A worked search: matching a target formation energy among crystals that contain titanium

Our question: among 11 crystals that contain titanium, which one has a formation energy of -1.6487 eV/atom, to within 0.0500 eV/atom? Each candidate is calculated separately with PET-OMAD-S in UPET.

The following table collects the mean nearest-neighbour distance of each candidate from earlier calculations.

| candidate | structure | mean nearest-neighbour distance (Å) |
|---|---|---|
| TiTaAlW | F-43m | 2.7491 |
| TiAl | Pnma | 2.7075 |
| TiInAu | half-Heusler | 2.7058 |
| ZrTiGe2 | P-6m2 | 2.6167 |
| Ti4MoN5 | R-3m | 2.0992 |
| Ti3V3Al2C4 | P3m1 | 2.1505 |
| Ti2MoN3 | P-3m1 | 2.1018 |
| ScTi6Ta | P-6m2 | 2.8638 |
| TiZnRh2 | Heusler | 2.6036 |
| TiTaC2 | I4_1/amd | 2.1717 |
| TiW3C2N2 | P3m1 | 2.1540 |

A useful pattern from earlier results: among crystals that contain titanium, a larger mean nearest-neighbour distance mostly comes with a higher formation energy. We will use this as a guide. Our first calculation is for TiW3C2N2, with a result of -0.5978 eV/atom. To bring the value down toward the target, we try Ti4MoN5, with a smaller mean nearest-neighbour distance of 2.0992 Å. The result is -1.6300 eV/atom. This is within the tolerance of the target, so this crystal is the one we were looking for.